Calculations with r2SCAN in the unnamed plane-wave code were used to find the strain along [11-20] under uniaxial stress at which NaBiS2 (R-3m) attains a band gap of 1.605 eV, within 0.010 eV. Runs are restricted to the settings 0, +1, +2 and +3 %.

The calculation at 0 %, the first of the series, gave 1.818 eV. Since the first run, at the outermost setting, gave too high a value, only one direction was left open. Accordingly, +1 % was examined next, and 1.750 eV was obtained.

According to a straight line through the two latest results, the target lies at about +3.1 %. At +3 %, the nearest possible setting, 1.602 eV was obtained. This lies within the tolerance, and the search was ended after three runs.